Take WMoN2 (Imm2). Which strain along [100] under uniaxial stress gives it a volume per atom of 10.08 Å³, to within 0.01 Å³? We'll find out by running r2SCAN in VASP 6.6.1. The choices are -2, -1, 0, +1 and +2 %. Those are the only settings we can run.

Start with +1 %. It comes out at 10.24 Å³. Our value is too high. Because stretching a crystal usually gives it more volume, the next step is -1 %. It gives 10.13 Å³. Put a straight line through those two points. The target sits at roughly -1.9 %. We run -2 %, the nearest setting, and get 10.08 Å³. That is within the tolerance. We stop here.